I wanted to know at which share of Ga replaced by Al the lattice parameter a of Ga2TeSe (P-6m2) would come to 3.8660 Å, within 0.0004 Å. This was worked out with LDA calculations in GPAW 26.7.0. For this question, the available settings were 0, 25, 50, 75 and 100 %, and each run used one of these values.

The first run, at 25 %, gave 3.8732 Å.

The value was above the target. Since one run could not show the direction, a second run was made at 0 %, which gave 3.8786 Å.

A linear estimate based on the last two runs gave about 58 %. The run at the nearest available setting, 50 %, gave 3.8721 Å.

From a straight line through the two most recent runs, the target lay at about 97 %. The next run was made at 100 %, the nearest available setting, and gave 3.8660 Å.

The result was within the tolerance, and the search ended here after four runs.